### Tuning the mean nearest-neighbour distance of Se (C2/m) by pressure

This brief looks for the pressure at which Se (C2/m) has a mean nearest-neighbour distance of 2.6903 Å, to within 0.0008 Å. The calculations use LDA and are run with SIESTA 5.4.2. For reference, the available settings are 0, 1.5, 3, 4.5 and 6 GPa, and no others.

Starting at 4.5 GPa, the calculation gives 2.6757 Å.

It is known that pressure usually brings the atoms closer together. With the current value too low, the next setting to try is 1.5 GPa, which yields 2.6904 Å.

The result meets the target within the tolerance, which ends the search after two runs.